## Screening crystals of space group P-6m2 for a target density

Using PET-MAD-S 1.6 in UPET 0.3.1, we calculate the density of 14 crystals of space group P-6m2 one by one until one reaches 12.19 g/cm³ within 0.40 g/cm³. We start from the mean atomic mass, which the table gives for each candidate.

| candidate | mean atomic mass (u) |
|---|---|
| ZnAgSi | 67.1 |
| Ni2BiAs | 100.3 |
| V2SiP2S2 | 36.6 |
| AlW6SiC4 | 100.5 |
| Ta2SnPbS4 | 102.0 |
| ZrTaN2 | 75.0 |
| Cd3Sn3B2C2 | 73.9 |
| TaPbSe2 | 136.5 |
| HfTaC2 | 95.9 |
| InBiS2 | 97.0 |
| Hg2AsF | 123.8 |
| BaScGeH | 64.0 |
| Na6TeC | 34.7 |
| W2SiGe | 117.1 |

Earlier work on crystals of space group P-6m2 shows the density mostly rising together with the mean atomic mass, so candidates with a higher mean atomic mass are expected to have a higher density.

For Na6TeC, the first candidate, we obtain a density of 2.30 g/cm³. The value falls short, so we move to W2SiGe, with a higher mean atomic mass of 117.1 u. It returns 12.63 g/cm³. Too high. The next candidate, Ta2SnPbS4, has a lower mean atomic mass (102.0 u) and yields 7.85 g/cm³. The screening stops at this point. For the target of 12.19 g/cm³, the results so far and the guiding rule call for a mean atomic mass between 102.0 u and 117.1 u. None of the candidates still untried lies in that interval. Of the crystals computed, W2SiGe comes closest, with 12.63 g/cm³.